## Searching crystals that contain oxygen for a target elastic constant C44

Which of 8 crystals that contain oxygen has an elastic constant C44 of 18 GPa, within 2 GPa? We calculate the elastic constant C44 for one candidate at a time with PET-OMat-S in UPET.

The table below lists the volume per atom of each candidate from earlier calculations.

| candidate | volume per atom (Å³) |
|---|---|
| In2NiO4 (spinel) | 13.2 |
| La2NiSiO6 (P4/mmm) | 11.3 |
| LiHf2FeO6 (R3) | 11.6 |
| Hf3WO8 (P-4m2) | 11.0 |
| Al2FeBiO6 (R3) | 10.6 |
| ScAuO2 (R-3m) | 14.2 |
| MnGa2SiO6 (P-6m2) | 11.1 |
| ScTiAl2O6 (P-3m1) | 10.4 |

Within crystals that contain oxygen, earlier results show that the elastic constant C44 is mostly lower when the volume per atom is larger. Candidates are chosen with this in mind.

First we calculate ScTiAl2O6: the elastic constant C44 is 123 GPa. This is too high, so the next candidate has a larger volume per atom: ScAuO2, with 14.2 Å³. It gives 13 GPa. The value is too low. In2NiO4, with a smaller volume per atom of 13.2 Å³, comes next and gives 66 GPa. The search ends without a match. Based on the results so far and the search rule, the wanted crystal should have a volume per atom between 13.2 Å³ and 14.2 Å³, but none of the untried candidates falls in that range. The closest result came from ScAuO2, with 13 GPa.